For Si4Sn3C (Pm), the pressure yielding a lattice parameter a of 5.644 Å to within 0.002 Å is sought. r2SCAN calculations with VASP are used for this purpose. Only the settings 0, 0.5, 1 and 2 GPa were accessible to the calculations.

At 1 GPa, a value of 5.625 Å is obtained. The current value was too low. Given that pressure usually shortens the lattice parameters, a run at 0.5 GPa was carried out, and 5.637 Å was found. From a straight line through the two most recent results, the target is expected at about 0.21 GPa. At 0 GPa, the nearest available setting, 5.649 Å is obtained. No setting meets the tolerance. The neighbouring settings 0 GPa and 0.5 GPa give results either side of the target of 5.644 Å, but neither lies close enough. The nearer is 0 GPa, with 5.649 Å, and a straight line between the two results reaches 5.644 Å at about 0.21 GPa.